This search looks for the biaxial strain in the (001) plane that gives Au2BrCl (I4_1md) a band gap of 2.055 eV, to within 0.005 eV. Each run is a PBE calculation in VASP. The possible settings are -3.6, -2.4, -1.2 and 0 %. Values between them were not calculated.

At 0 %, the first result is 1.991 eV. A result that is too low at an extreme setting leaves settings on one side only. The search therefore continued with −1.2 %. This run gave 2.019 eV. The last two runs define a straight line. It meets the target at about −2.7 %. The next run is at −2.4 %, the nearest setting. The result is 2.055 eV. The result lies within the tolerance. No further runs were needed.